### Tuning the transverse strain of MgSc4ZnO8 (F-43m) by strain along [001] under uniaxial stress

Here the strain along [001] under uniaxial stress is varied until the calculated transverse strain of MgSc4ZnO8 (F-43m) lies within 0.08 % of -0.82 %. All runs use r2SCAN in VASP 6.6.1. The available settings are -2.4, -1.2, +1.2 and +2.4 %, and runs at any other setting are not possible.

Starting at -2.4 %, the workflow obtains 0.81 %. The value obtained so far is too high. Because a crystal that is stretched in one direction usually shrinks across it, the search moves to -1.2 %, which gives 0.40 %. Drawing a straight line through the two most recent results puts the target near +2.4 %, so the next run uses the closest available setting, +2.4 %, and obtains -0.77 %. This meets the target within the allowed tolerance, and the search ends with three runs in total.